At what strain along [1-100] under uniaxial stress does the volume per atom of Mg3H4O5 (P-3m1) reach 8.24 Å³, to within 0.01 Å³? Calculations with SevenNet-l3i5+D3(BJ) in SevenNet 0.13.0 answer the question. The calculations can only be run at a fixed set of settings, however: -2, -1, 0, +1 and +2 %.

The first run, at +1 %, gives 8.31 Å³. Because stretching a crystal usually gives it more volume, a value that is too high points towards 0 %. Running that setting yields 8.26 Å³. The change was in the right direction, though too small. Pushing on to −1 % gives 8.20 Å³. No setting meets the target of 8.24 Å³. It lies between the values for the adjacent settings −1 % and 0 %, and both fall outside the tolerance. 0 % comes closest, with 8.26 Å³. A simple linear interpolation puts the crossing point at around −0.3 %.